Objective: find the biaxial strain in the (11-20) plane at which the minimum direct gap of Li8HfO6 (R-3) reaches 8.264 eV, within 0.030 eV. Method: PBE0@PBE calculations in GPAW. Structural relaxation was done separately, with PBEsol, prior to these calculations. The set of permitted settings is -2.4, -1.2, 0, +1.2 and +2.4 %. Runs outside this set are not possible.

The first run, at 0 %, gives 8.150 eV.

The value is too low, and the direction of change is not yet known. A second run at +2.4 % gives 7.832 eV.

By a linear estimate, the target lies at about -0.9 %. Running at the nearest available setting, -1.2 %, gives 8.272 eV.

This is within tolerance of the target, and the search ends.